Which thickness of a film with (001) faces gives BaSe (rock salt) a band gap of 1.970 eV, within 0.010 eV? Each run is a PBEsol calculation in VASP. The available settings are 6.6, 9.9, 13.1 and 16.4 Å, and no runs can be made at other values.

Run 1 at 13.1 Å yields 1.750 eV.

Below target. To find the direction, a second run at 9.9 Å: 1.793 eV.

Continuing in the same direction to 6.6 Å gives 1.972 eV.

That lies close enough to the target of 1.970 eV, and the search stops here after three runs.

The full set of runs follows, in order of execution.

```
thickness (Å)	band gap (eV)
13.1	1.750
9.9	1.793
6.6	1.972
```